## Finding the biaxial strain in the (010) plane that gives Nb2O5 (C2/m) its target density

At which biaxial strain in the (010) plane does the density of Nb2O5 (C2/m) hit 4.55 g/cm³, within 0.01 g/cm³? We find out by running HSE06 calculations in VASP 6.6.1. The settings available for runs are -2, -1, 0, +1 and +2 %, and only those.

The first run, at +2 %, gives 4.43 g/cm³. So far the result is too low. We know that stretching a crystal usually lowers its density, so that points to +1 % as the next setting. It gives 4.49 g/cm³. A straight line through the last two runs reaches the target at about 0.0 %. The nearest available setting is 0 %, which gives 4.55 g/cm³. Close enough to the target of 4.55 g/cm³, so we are done after three runs.